Target: a static permittivity of 12, within 1. Candidates: 9 crystals of space group R-3m that contain nitrogen. Each is calculated in turn with r2SCAN, using the unnamed code.

Known minimum direct gaps of the candidates, from earlier calculations:

```
candidate,minimum direct gap (eV)
ZrSi5N8,2.2
MgCN2,5.2
YGaN2,2.4
YScIn2N4,2.4
Si5PbN8,1.6
Si5GeN8,3.1
Li5NCl2,2.7
Ca3LiMgB3N6,3.2
HfSi5N8,2.4
```

In earlier results for crystals of space group R-3m that contain nitrogen, minimum direct gaps and static permittivities mostly move in opposite directions. A larger minimum direct gap thus suggests a lower static permittivity.

HfSi5N8 is calculated first and gives 20.

Since the value is too high, the next candidate has a larger minimum direct gap: Si5GeN8, with 3.1 eV. Result: 13.

That is the crystal we were looking for, found after two runs.